We search 10 crystals that contain indium for one with a band gap of 3.845 eV, within 0.040 eV. Each candidate is calculated separately with LDA in SIESTA. Geometries were taken from an earlier relaxation with r2SCAN. Known values of the mean atomic mass for the candidates:

| candidate | mean atomic mass (u) |
|---|---|
| Al2InBAs4 (Cm) | 60 |
| In2CuSnO6 (P-6m2) | 51 |
| Sc2AlInO6 (R3) | 33 |
| In2O3 (Ia-3) | 56 |
| In4Au (I4/mmm) | 131 |
| Hf2InC (P6_3/mmc) | 121 |
| In2O3 (R-3c) | 56 |
| Ga5In3N8 (P3m1) | 50 |
| InAuSn (P4/nmm) | 144 |
| InNiAg (P3m1) | 94 |

For crystals that contain indium, those with a higher mean atomic mass mostly have a smaller band gap. We use this to choose the next candidate.

The search begins with Hf2InC. The result is 0.000 eV.

The value is below the target. We move to a lower mean atomic mass and try Sc2AlInO6 (33 u), which gives 3.842 eV.

This is the crystal we wanted. We stop here.